Target for this search: a formation energy of −0.88 eV/atom, within 0.07 eV/atom, among 12 crystals that contain zinc. Candidates are calculated in turn with PBE in the unnamed plane-wave code. Known values of mean atomic mass for the candidates are collected below.

| candidate | mean atomic mass (u) |
|---|---|
| CaZn4CdO6 (Cm) | 42.5 |
| MgZn2Te3 (P3m1) | 89.6 |
| Zn2CdSe3 (P3m1) | 80.0 |
| ZnGeO3 (C2/m) | 37.2 |
| Zn2Al3InO8 (Cm) | 32.5 |
| Sc2ZnO4 (spinel) | 31.3 |
| LiZnFe2As2 (P4mm) | 55.6 |
| ZnSiO3 (Pmn2_1) | 28.3 |
| ZnCuO2 (P-4m2) | 40.2 |
| GdZnHgPt (F-43m) | 154.6 |
| Zn2SiGeN4 (P2_1) | 35.9 |
| Zn2BrCl3 (P-6m2) | 52.8 |

The choice of candidates draws on earlier results for crystals that contain zinc, in which those with a higher mean atomic mass mostly show a higher formation energy.

1. The search begins with MgZn2Te3, which gives −0.59 eV/atom.
2. Too high. Next is Zn2CdSe3, whose mean atomic mass of 80.0 u is lower, with a result of −0.66 eV/atom.
3. From the last two results, a straight line points to a mean atomic mass of about 49.8 u. Closest to that is Zn2BrCl3, with 52.8 u, which gives −0.87 eV/atom.

Here the result is within the tolerance around the target −0.88 eV/atom, so this is the crystal sought.